## Finding the biaxial strain in the (100) plane that gives ZrTiO4 (Cmmm) a target volume per atom

For ZrTiO4 (Cmmm), find the biaxial strain in the (100) plane that gives a volume per atom of 11.811 Å³, within 0.030 Å³. Method PBE, program GPAW 26.7.0. Choice of setting is restricted to -1.6, -0.8, 0, +0.8 and +1.6 %.

Start at -1.6 %, giving 11.531 Å³. The result so far is too low, and stretching a crystal usually gives it more volume. 0 % is therefore next and gives 11.821 Å³.

This lies within tolerance. No further runs are needed. By interpolation between runs, 11.811 Å³ itself lies at about -0.055 %.